**Finding the strain along [0001] under uniaxial stress that gives Hf4NbCrN6 (P-3m1) the wanted mean nearest-neighbour distance**

The question here is what strain along [0001] under uniaxial stress brings the mean nearest-neighbour distance of Hf4NbCrN6 (P-3m1) to 2.2011 Å, to within 0.0005 Å. Calculations with PET-OMat-S in UPET answer it. Calculations were possible at -1.2, 0, +1.2 and +2.4 %, and at no other settings.

Starting point 0 %, result 2.2040 Å. Stretching a crystal usually moves its atoms apart. Given that the value is too high, −1.2 % is the sensible next setting, and it gives 2.2012 Å. That meets the target of 2.2011 Å within the tolerance. The search is finished.